The runs below search 10 films with (111) faces for one whose work function is 2.16 eV, allowing 0.05 eV either way. Each run covers one candidate and uses PBEsol in Quantum ESPRESSO 7.5.

Listed below is the mean nearest-neighbour distance for each candidate, known from calculations carried out earlier.

```
candidate,crystal structure,film,mean nearest-neighbour distance (Å)
CuAu3(111),Cu3Au type,4.6 Å,2.69
Ni2Rh3(111),–,"11 Å, Ni at the surface",2.55
Rh(111),fcc,15.3 Å,2.65
Au(111),bcc,17.8 Å,2.75
CuRu3(111),Cu3Au type,6.5 Å,2.60
Zr3Al(111),Cu3Au type,7.5 Å,2.98
NiMo3(111),Cu3Au type,8.8 Å,2.64
K(111),bcc,9.0 Å,4.38
Mg3Sc3Al2(111),–,"10 Å, Mg at the surface",3.00
Cd3Pd(111),Cu3Au type,4.8 Å,2.84
```

Among films with (111) faces, earlier results suggest that the work function mostly falls as the mean nearest-neighbour distance rises. The search uses this to choose the next candidate. CuAu3(111) is calculated first, with a result of 5.25 eV. To bring the result down, the search picks a crystal with a larger mean nearest-neighbour distance: K(111) (4.38 Å). It gives 2.17 eV. The search stops here, since this crystal is the one that was looked for.